Picking one of the crystals of four elements by its shear modulus

Here the question is which crystal among 15 crystals of four elements reaches a shear modulus of 59.0 GPa, within 5.0 GPa. We calculate the shear modulus candidate by candidate with PET-OMAD-S in UPET. Earlier calculations already give the volume per atom for each candidate, as listed in the following table.

\begin{tabular}{lrr}
\hline
candidate & structure & volume per atom (Å³) \\
\hline
AlIn5As2N4 & Cm & 18.24 \\
GaB2SbP2 & P3m1 & 16.34 \\
YScAlN3 & P2/m & 11.33 \\
GaInAsN & R3m & 18.71 \\
Ta3NbWMo3 & Cmm2 & 16.39 \\
Ga2In5SbAs6 & R3m & 27.54 \\
NbW2CN2 & Amm2 & 10.39 \\
AlGaInAs3 & Imm2 & 24.53 \\
Cd5HgSeS5 & P3m1 & 25.39 \\
Sc2Al3In3N8 & Cmm2 & 13.15 \\
Ga4In3As5N2 & R3m & 21.32 \\
SiGe2Sn3C6 & Cm & 13.63 \\
NbAg3Te3S & R3m & 29.85 \\
NbV3Fe4Sb4 & P-43m & 16.04 \\
Hg4TeSe2S & Cm & 29.25 \\
\hline
\end{tabular}

We can guide the search with a trend seen in earlier results for crystals of four elements: where the volume per atom is larger, the shear modulus is mostly lower.

We begin the search with NbW2CN2, obtaining a shear modulus of 183.7 GPa. Too high. A crystal with a larger volume per atom should bring us closer, so we try Cd5HgSeS5 with 25.39 Å³, which gives 15.5 GPa. A straight line through the last two results puts the target at a volume per atom of about 21.51 Å³. Of the candidates left, Ga4In3As5N2 is closest, at 21.32 Å³. It gives 20.9 GPa. The result lies below the target. Following the rule of thumb, we pick a crystal whose volume per atom is smaller, namely GaB2SbP2 (16.34 Å³), and obtain 66.5 GPa. From the last two results, a linear estimate gives a volume per atom of roughly 17.16 Å³. Among the candidates left, Ta3NbWMo3 is nearest with 16.39 Å³. The result is 62.6 GPa. This is the crystal we wanted, found after five runs.